# The density of states near the Fermi level of SrMg2Ag (P4/mmm) as a function of share of Mg replaced by In

Using r2SCAN in the unnamed code, we search for the share of Mg replaced by In at which SrMg2Ag (P4/mmm) has a density of states near the Fermi level of 0.50 states/eV per atom, to within 0.01 states/eV per atom. Structural relaxation had been carried out with PBEsol before the present calculations. Calculations are available only at 0, 25, 50, 75 and 100 %.

We begin at 75 %, which gives 0.39 states/eV per atom.

Since the result falls short of the target and the direction of change is not yet known, a second run follows at 100 %, yielding 0.35 states/eV per atom.

Drawing a straight line through the last two results gives about 6 % for the target. At 0 %, the nearest setting available, the result is 0.55 states/eV per atom.

A straight line through the two most recent points meets the target near 25 %. The run at 25 %, the nearest possible setting, yields 0.50 states/eV per atom.

This value falls within the tolerance, and no further runs are needed.